### A target electron affinity among films that contain tellurium

This search runs through 12 films that contain tellurium one by one. It stops at an electron affinity of 4.44 eV, within 0.06 eV. All calculations use PBEsol in GPAW. Structure relaxation used a different method: PBE. Each candidate has a band gap from earlier calculations. These are listed below.

| candidate | crystal structure | film | band gap (eV) |
|---|---|---|---|
| GeSn2Te2Se(11-20) | P3m1 | 6.5 Å | 0.6 |
| MgTe(10-10) | wurtzite | 12.0 Å | 2.3 |
| ZnCdHgTe3(010) | – | 9 Å, Te at the surface | 1.1 |
| Cd2TeSe(110) | – | 9 Å, Se at the surface | 1.1 |
| Zn2CdTe3(11-20) | P3m1 | 4.5 Å | 2.3 |
| GaAuTe2(11-20) | R3m | 6.8 Å | 0.2 |
| Ge2BiSbTe5(010) | Cm | 6.2 Å | 0.8 |
| ZnCdTe2(11-20) | R3m | 4.5 Å | 2.3 |
| Bi2Sb2Te3Se3(010) | Cm | 6.3 Å | 0.3 |
| InCuTe2(110) | I-42d | 8.9 Å | 0.7 |
| Cd3Hg3Te2Se4(11-20) | – | 7 Å, Se at the surface | 0.8 |
| Zn4TeS3(10-10) | – | 13 Å, Te at the surface | 0.7 |

For films that contain tellurium, band gap and electron affinity tend to move in opposite directions. Earlier results show a larger band gap mostly paired with a smaller electron affinity. This steers the choice.

The search starts with ZnCdTe2(11-20). The result is 3.17 eV.

That is too low. The next candidate has a smaller band gap: Bi2Sb2Te3Se3(010), at 0.3 eV. It gives 4.43 eV.

The result matches 4.44 eV. This crystal is the answer.